The goal is a mean nearest-neighbour distance of 2.436 Å for Ge (diamond), within 0.006 Å. We change the share of Ge replaced by Si and calculate the mean nearest-neighbour distance with PBEsol, using SIESTA 5.4.2. You can run the calculation at 0, 12.5, 50, 75 and 100 %, but at no other setting.

The first run is at 100 %. It gives 2.365 Å. The result of the first run, at an end setting, is too low. This leaves settings on one side only. So 75 % is the next choice. It gives 2.380 Å. We keep going in the same direction. At 50 % we get 2.416 Å. The step helped, but not enough. The next run is further on, at 0 %. It gives 2.480 Å. Between 0 % and 50 % the target must be crossed. So the next run is at 12.5 %. This gives 2.447 Å. Settings 12.5 % and 50 % sit next to each other. The target 2.436 Å falls between their results. Neither is close enough. The nearer one is 12.5 %, with 2.447 Å. Drawing a line between them, we reach the target at about 26 %.